**A target minimum direct gap among crystals that contain fluorine**

Among 10 crystals that contain fluorine, we look for one with a minimum direct gap of 4.979 eV within 0.200 eV. HSE06@PBE calculations in GPAW 26.7.0 handle one candidate after the other. A prior relaxation with PBE provides the crystal structures for these calculations.

The mean atomic mass is available in advance for every candidate and appears in the table below.

| candidate | mean atomic mass (u) |
|---|---|
| CaMgF4 (Pmn2_1) | 23.4 |
| Na2LiAg2F5 (Imm2) | 36.4 |
| NaGaF4 (I-4m2) | 28.1 |
| BaSrCl2F2 (Imma) | 55.6 |
| Cs2GaTlBr3F3 (R3m) | 83.7 |
| RbTlSnF6 (P3m1) | 58.1 |
| Ba2Zr2N3F3 (P-4m2) | 55.6 |
| CdPbF4 (P4/mmm) | 65.9 |
| PtF4 (Fdd2) | 54.2 |
| Li2ZrF6 (P-31m) | 24.3 |

Earlier results for crystals that contain fluorine show that those with a higher mean atomic mass mostly have a smaller minimum direct gap. This guides the choice among the candidates.

The search begins with BaSrCl2F2, which gives 7.088 eV. The result exceeds the target. We pick CdPbF4, with a higher mean atomic mass of 65.9 u, and obtain 5.075 eV. That matches the target of 4.979 eV within the tolerance, and the search ends after two runs.